### Screening of crystals of space group Imm2 for a specified density of states near the Fermi level

We sought to identify which of 10 crystals of space group Imm2 has a density of states near the Fermi level of 0.28 states/eV per atom, to within 0.02 states/eV per atom, by calculating the density of states near the Fermi level of one candidate at a time with PBE+D3(BJ) in VASP.

Earlier calculations provide the volume per atom of each candidate. These are collected in the following table.

```json
[
  {"candidate": "VTeBrCl", "volume per atom (Å³)": 24.8},
  {"candidate": "AlB3Sb4", "volume per atom (Å³)": 22.8},
  {"candidate": "TiAlPd4I2", "volume per atom (Å³)": 20.0},
  {"candidate": "VSeBrCl", "volume per atom (Å³)": 23.3},
  {"candidate": "B4SbN3", "volume per atom (Å³)": 13.4},
  {"candidate": "P2CO5", "volume per atom (Å³)": 11.7},
  {"candidate": "InAgBi", "volume per atom (Å³)": 24.4},
  {"candidate": "VBrClO", "volume per atom (Å³)": 19.5},
  {"candidate": "AlB3As2N2", "volume per atom (Å³)": 14.9},
  {"candidate": "B4AsN3", "volume per atom (Å³)": 10.9}
]
```

The selection relied on a trend seen in earlier results for crystals of space group Imm2, in which a larger volume per atom usually accompanies a higher density of states near the Fermi level.

The first candidate, P2CO5, gave a density of states near the Fermi level of 0.18 states/eV per atom. The result lies below the target. The next candidate, B4SbN3, has a larger volume per atom (13.4 Å³) and gave 0.29 states/eV per atom. As the value lies within the tolerance, this is the crystal sought, found after two runs.